# Adjustment of the minimum direct gap of SrSnO3 (I4/mcm) by biaxial strain in the (100) plane

The aim is to determine the biaxial strain in the (100) plane for which SrSnO3 (I4/mcm) attains a minimum direct gap of 2.211 eV, within a tolerance of 0.040 eV. The calculations are carried out in VASP with r2SCAN. Calculations are available only at the following settings: -3, -1.5, 0, +1.5 and +3 %.

A first calculation at 0 % returns 2.523 eV. Being too high, this value calls for a second run, since the direction cannot be inferred from one point. At +3 % the result is 2.099 eV. The target thus lies between the results at 0 % and +3 %, so the next run is made at +1.5 %, between the two. It gives 2.304 eV. Although the target of 2.211 eV lies between the results for +1.5 % and +3 %, two adjacent settings, neither result is within the tolerance, and no further setting remains. Of the two, +1.5 % is closer, with 2.304 eV. A linear estimate places the target at about +2.2 %.